## On the biaxial strain in the (001) plane needed for a given strain normal to the plane in CeDyFe2Si2 (P4mm)

The question here is the biaxial strain in the (001) plane at which CeDyFe2Si2 (P4mm) attains a strain normal to the plane of −0.497 %, within 0.100 %, and it is answered by calculations with PET-OMat-S in UPET. Runs could be performed at -1, -0.5, +0.5 and +1 % and at no other settings.

To begin with, a run at −1 % gives 1.006 %. Here the value was too high, and a crystal that is stretched in a plane usually gets thinner across it. The next setting chosen on that basis was +0.5 %, giving −0.456 %. The result falls within the tolerance, which concluded the search.